Target: an effective electron mass of 0.441 mₑ, tolerance 0.010 mₑ, among 11 crystals that contain aluminium. The calculations use r2SCAN in GPAW 26.7.0 and treat one candidate at a time. From earlier calculations, the candidates have the following band gaps:

```
candidate          band gap (eV)
CsAlSiO4 (P6_3)              5.4
AlB2PN2 (I-4m2)              1.4
AlIn3B2N6 (Cm)               1.0
AlNO4 (P3_121)               6.4
MnAl2O4 (spinel)             3.1
Al6As5P (Pm)                 1.7
AlGa2As3 (Cm)                1.3
Al4CO4 (Cmc2_1)              4.4
AlInO3 (R32)                 3.3
Sc2Al3InN6 (C2/m)            2.7
LiAlSe2 (R3m)                1.3
```

Earlier results on crystals that contain aluminium guide the selection. Where the band gap is larger, the effective electron mass is mostly larger as well.

The search begins with AlGa2As3, whose effective electron mass is 0.080 mₑ. Since the value is too low, we choose CsAlSiO4, whose band gap is larger at 5.4 eV. Its result is 0.440 mₑ. This crystal meets the target of 0.441 mₑ. The search ends after two runs.